Among 12 crystals with the cubic perovskite structure, one with an effective electron mass of 0.464 mₑ is sought. The tolerance is 0.010 mₑ. Candidates are calculated one after another with PBEsol in VASP. The following table gives the band gap of each candidate. The values come from earlier calculations.

```
candidate  band gap (eV)
LiCdF3             2.416
MgTiO3             1.653
NaMnF3             1.025
CsZnCl3            1.389
ZrSnO3             1.687
LiZnF3             3.018
SrSiO3             2.869
CsCaBr3            4.389
RbCdBr3            0.698
KBaF3              4.395
CsPbF3             2.597
CsCdBr3            0.683
```

Within crystals with the cubic perovskite structure, the effective electron mass is mostly larger where the band gap is larger. This rule from earlier results directs the search.

The search starts with CsCaBr3. The result is 0.326 mₑ. The target is higher than this. A larger band gap is needed. KBaF3, with 4.395 eV, yields 0.467 mₑ. This value is close enough to the target. No further crystal is checked.